Sought among 12 crystals of space group P3m1: a maximum zone-centre phonon frequency without LO shift of 1162.1 cm⁻¹, within 40.0 cm⁻¹. Candidates are calculated one at a time with PET-OMAD-S in UPET. Earlier calculations give the volume per atom of each candidate:

```
candidate   volume per atom (Å³)
YInN2                     16.578
Ti3Ge2SnC2                17.071
Ga2InBiP2                 25.363
Ge5C7                     11.255
Cd4SeS3                   25.555
Sc3Ta2                    20.322
Mg2AsI                    31.164
Cd4Hg2Se5S                27.777
WSi2GeO8                  21.502
CuAgAuSn                  19.062
AlIn2BiP2                 26.940
Zn2BeSeS2                 18.532
```

Previous results for crystals of space group P3m1 mostly pair a larger volume per atom with a lower maximum zone-centre phonon frequency without LO shift, and candidates are chosen accordingly. For Zn2BeSeS2, the first candidate, maximum zone-centre phonon frequency without LO shift is 579.4 cm⁻¹. Below the target, so a smaller volume per atom is tried next. YInN2, at 16.578 Å³, gives 534.0 cm⁻¹. Contrary to the rule of thumb, YInN2 moved the result away from the target. Something besides volume per atom matters here. The search goes on. Since the result falls short, the next pick has a smaller volume per atom: Ge5C7 at 11.255 Å³, yielding 1139.8 cm⁻¹. Close enough to 1162.1 cm⁻¹, so this is the crystal sought.